The question was at which biaxial strain in the (110) plane C (diamond) would have a density of 3.40 g/cm³, to within 0.01 g/cm³. Calculations with GFN1-xTB in tblite 0.8.0 were used to answer it. The only settings at which runs could be carried out were 0, +1, +2 and +3 %.

The first run, at 0 %, gave 3.58 g/cm³. At this point the value was too high. From physics, stretching a crystal usually lowers its density. Following this, +2 % was run next and gave 3.46 g/cm³.

A linear estimate based on the last two runs gave about +3.0 %. The run at the nearest available setting, +3 %, gave 3.40 g/cm³. As this was close enough to 3.40 g/cm³, the search was finished.